Screening of crystals of space group P3m1 for a prescribed band gap

Objective: identify which of 12 crystals of space group P3m1 has a band gap of 1.2 eV, within 0.2 eV. The band gap is calculated for one candidate at a time with PBE0 in VASP. Prior to these calculations, all structures were relaxed with PBEsol.

The following table gives the mean atomic mass of every candidate, which is available in advance.

| candidate | mean atomic mass (u) |
|---|---|
| MgCd2SeS2 | 65 |
| Si5Ge6Sn | 58 |
| CdHgS2 | 94 |
| Al5InP6 | 36 |
| Al2InN3 | 35 |
| La2YAlO6 | 49 |
| HgCdSe2 | 118 |
| Al2CS | 25 |
| Ga2InP3 | 58 |
| Zn3HgTe2SeS | 95 |
| GaInAs2 | 84 |
| Al2GaN3 | 28 |

For crystals of space group P3m1, earlier results indicate that mean atomic mass and band gap mostly move in opposite directions: a higher mean atomic mass goes with a smaller band gap. This relation is used to select candidates.

The first candidate is Zn3HgTe2SeS. Its band gap is 0.9 eV. To raise the result, GaInAs2 is chosen, whose mean atomic mass is lower (84 u). Its value is 1.1 eV. This crystal is the one sought, and the search ends.